For Pd4SiGe3 (Pm), we look for the pressure that brings the volume per atom to 13.85 Å³, to within 0.07 Å³, using LDA calculations in SIESTA. For this, the options are 0, 5, 10 and 20 GPa, with nothing outside that list.

At 10 GPa, the first result is 14.43 Å³. The current value is too high. It is known that pressure lowers the volume per atom, so 20 GPa is the sensible next setting. It gives 13.82 Å³. This result is within tolerance, and the search is done.